# Using the pressure to reach a target maximum zone-centre phonon frequency without LO shift for Al2SbAs (P4/mmm)

Here we want to know what pressure brings the maximum zone-centre phonon frequency without LO shift of Al2SbAs (P4/mmm) to 301.53 cm⁻¹, within a tolerance of 3.00 cm⁻¹. Each step is a calculation with r2SCAN using VASP 6.6.1. Before you choose, check which settings are available. The calculations exist only for 0, 1, 2 and 4 GPa.

As a first run, we take 0 GPa. This gives 276.09 cm⁻¹. At this point the search has one direction open: the first run used an end setting and its value was too low. So 2 GPa is next, and it gives 292.35 cm⁻¹.

Using a straight line through the two latest results, the estimate is about 3.1 GPa. The closest setting we can use is 4 GPa, and it yields 307.13 cm⁻¹. At the end we have to accept that no setting fits. The target, 301.53 cm⁻¹, falls between the results for the neighbouring settings 2 GPa and 4 GPa, and neither is within the tolerance. Closest is 4 GPa, at 307.13 cm⁻¹. If we join the two results with a straight line, it crosses the target at about 3.2 GPa.